# Which of the crystals of space group R-3m reaches a given mean nearest-neighbour distance

This part of the data set asks which of 14 crystals of space group R-3m has a mean nearest-neighbour distance of 3.174 Å, within 0.050 Å. The mean nearest-neighbour distance is calculated for one candidate at a time with PET-OMAD-S in UPET 0.3.1. For every candidate, the mean atomic mass is already known. It is given in the following table.

```
candidate   mean atomic mass (u)
SrZn4S5                       51
Mg2Zn3O5                      32
BaSi2                         64
La2ZnGaAg4                   106
V5CN4                         32
NaAgCl2                       50
PbBi                         208
CoNi2IrSi8                    49
Al7Ga                         32
ZrHf                         135
KCd4As3                       89
Cs2BrCl                       95
KN3                           20
Zr5Al2C3                      55
```

Within crystals of space group R-3m, previous results show a link between the two properties: a higher mean atomic mass mostly means a larger mean nearest-neighbour distance. The next candidate is chosen with this in mind.

1. The search starts with BaSi2, whose mean nearest-neighbour distance turns out to be 2.759 Å.
2. Too low, so the next choice is La2ZnGaAg4, whose mean atomic mass is higher (106 u). The result is 2.773 Å.
3. The last result is too low, so a crystal with a higher mean atomic mass is next: ZrHf, whose mean atomic mass is 135 u. It gives 3.138 Å.

The search stops here, since this crystal is the one that was looked for.